Controlling the mean nearest-neighbour distance of K3Ta2NbO9 (P4/mmm) by shear strain between [100] and [001]

Calculations with PBEsol in the unnamed plane-wave code serve to find the shear strain between [100] and [001] that brings the mean nearest-neighbour distance of K3Ta2NbO9 (P4/mmm) to 2.1443 Å, to within 0.0009 Å. Calculations are available only at 0, +2.25, +4.5 and +6.75 %, so the answer must be chosen from these settings.

In the first run, at 0 %, the value obtained is 2.1570 Å. The value from the first run, made at a limiting setting, exceeds the target. The search therefore continues on the only side left, where +4.5 % gives 2.1444 Å. The result is within the tolerance, which ends the search after two runs.